Task: find the strain along [1-100] under uniaxial stress at which the density of MnNiO3 (R-3) reaches 5.487 g/cm³ within 0.006 g/cm³, using PBE calculations in VASP 6.6.1. The available settings are 0, +1.5, +3 and +4.5 %, and no others.

First, at 0 %, the result is 5.533 g/cm³. Because stretching a crystal usually lowers its density, a value that is too high calls for +3 %. Result: 5.474 g/cm³. Bracketed by 0 % and +3 %, the target is sought at +1.5 %, which gives 5.504 g/cm³. Result: no setting found. 5.487 g/cm³ falls between the values for +1.5 % and +3 %. Closest: +3 % (5.474 g/cm³). Straight-line estimate: about +2.3 %.